The degree of spin polarisation near the Fermi level is to be calculated, candidate by candidate, for 12 crystals that contain lanthanum until one matches 13.6 % within 3.0 %. All runs use PBE in CP2K. The crystal structures were relaxed beforehand with PBEsol. The table lists each candidate with its known mean atomic mass.

| candidate | mean atomic mass (u) |
|---|---|
| La2MnNiS6 (Fm-3m) | 58.38 |
| LaYV2O6 (P-3m1) | 42.57 |
| La2TiGaO6 (P4/mmm) | 49.14 |
| La2GaRuO6 (I4/m) | 54.46 |
| La2ScRuO6 (Fm-3m) | 51.98 |
| LaCrAsO (P4/nmm) | 70.46 |
| LaCrGe2 (Cmcm) | 84.04 |
| La2ScVO6 (P4/mmm) | 46.97 |
| LaMnSi2 (Cmcm) | 62.50 |
| LaFe2PbO6 (R32) | 55.38 |
| La2HfNiO6 (P4/mmm) | 61.10 |
| La2GaFeO6 (P4/mmm) | 49.94 |

The choice of the next candidate follows a trend seen in earlier results for crystals that contain lanthanum: a higher mean atomic mass mostly accompanies a lower degree of spin polarisation near the Fermi level.

For La2ScVO6, the first candidate, the degree of spin polarisation near the Fermi level comes out as 94.6 %. Too high: the next candidate needs a higher mean atomic mass. LaCrAsO, at 70.46 u, yields 34.0 %. The result exceeds the target. We turn to LaCrGe2, whose mean atomic mass is higher at 84.04 u, and obtain 12.0 %. This is the crystal sought, and the search ends after three runs.